### On the thickness of a hydrogen-capped film with (0001) faces required for a prescribed minimum direct gap of C (P6_3/mmc)

This study seeks the thickness of a hydrogen-capped film with (0001) faces that brings the minimum direct gap of C (P6_3/mmc) to 8.26 eV, within 0.07 eV, by means of non-SCC DFTB+LJ calculations with DFTB+. Runs could be performed exclusively at 4.1, 8.3, 12.4 and 16.5 Å, and no intermediate settings were considered.

We begin at 12.4 Å, which gives 7.98 eV. The result falls short of the target. As the direction of the dependence is not yet known, a further run at 16.5 Å is performed, yielding 7.80 eV. Reversing direction after the unfavourable step, we perform a run at 8.3 Å, which gives 8.27 eV. The value thus meets the target of 8.26 eV within the stated tolerance, and the search ends here after three runs.